The task is to find, among 9 crystals that contain bismuth, one with a Debye temperature of 412.18 K, to within 8.00 K. Each candidate is calculated separately with LDA in GPAW 26.7.0.

For each candidate, the mean nearest-neighbour distance is already known from previous calculations:

```
candidate   structure  mean nearest-neighbour distance (Å)
ScAlBi2O6          R3                               1.9995
Ba2AgAuBi2      P-6m2                               3.0639
Na3BiSe4        I-43m                               2.7487
CsBiS2           R-3m                               2.9609
Ca3BiN          Pm-3m                               2.5934
BaLiBi       P6_3/mmc                               3.0973
AlInBi2         P-4m2                               2.7667
Li9BiSb2         Immm                               2.7771
CoBi        NiAs type                               2.6098
```

To choose among the candidates, we use what earlier results for crystals that contain bismuth show: a larger mean nearest-neighbour distance mostly comes with a lower Debye temperature.

We begin with BaLiBi. Its Debye temperature comes out as 207.72 K.

That is too low, so the next candidate has a smaller mean nearest-neighbour distance: CoBi, with 2.6098 Å. It gives 293.04 K.

Because this is too low, we try ScAlBi2O6, which has a smaller mean nearest-neighbour distance (1.9995 Å), and obtain 409.32 K.

That is within the tolerance of the target, and this crystal is the one we wanted.